# Finding the biaxial strain in the (0001) plane that gives W2MoN3 (P-6m2) the wanted in-plane stress

We're searching for the biaxial strain in the (0001) plane that gives W2MoN3 (P-6m2) an in-plane stress of -5.817 GPa, plus or minus 1.000 GPa, by running PET-MAD-S 1.6 in UPET 0.3.1 at several settings. Runs exist for -2, -1, +1 and +2 %. Those are the only settings we can pick from.

The first run, at +1 %, gives 4.955 GPa. The value so far is too high. We know that more stretching needs more tensile stress, so the next setting should lie on the side that corrects this. That points to -1 %, which gives -5.752 GPa. That meets the target of -5.817 GPa within the tolerance. The search took two runs in total.